The question is: what pressure brings the density of ZrPtSe4 (P2/m) to 7.545 g/cm³, to within 0.020 g/cm³? The calculations use rev-vdW-DF2 in VASP 6.6.1. For this question, the set of allowed settings is fixed: 0, 0.5, 1, 1.5 and 2 GPa.

The first setting tried is 0 GPa, which gives 7.218 g/cm³. The next run uses 0.5 GPa and gives 7.327 g/cm³. This choice follows from two facts: the value so far is too low, and pressure raises the density.

A straight line through the last two runs reaches the target at about 1.50 GPa. The nearest available setting is 1.5 GPa, and it gives 7.516 g/cm³. The target is not yet reached, but the direction is correct. The next setting is 2 GPa, which gives 7.599 g/cm³. Settings 1.5 GPa and 2 GPa bracket the target of 7.545 g/cm³, yet both results lie outside the tolerance, and no setting exists between them. The best available result is therefore 7.516 g/cm³, obtained with 1.5 GPa. Drawing a straight line between the two results gives about 1.67 GPa as the point where the target would be reached.